## Biaxial strain in the (001) plane needed for a given density in GaIn5As6 (Cm)

Which biaxial strain in the (001) plane gives GaIn5As6 (Cm) a density of 5.01 g/cm³, within 0.01 g/cm³? Runs with PBE in VASP settle it. The search is limited to 0, +1.2, +2.4 and +3.6 %, as runs at other settings are not possible.

The search starts at +2.4 %, with a result of 5.10 g/cm³.

The current value is too high. It is known that stretching a crystal usually lowers its density. This points to +3.6 %, and the run there gives 5.02 g/cm³.

This is within the tolerance of the target, so the search ends.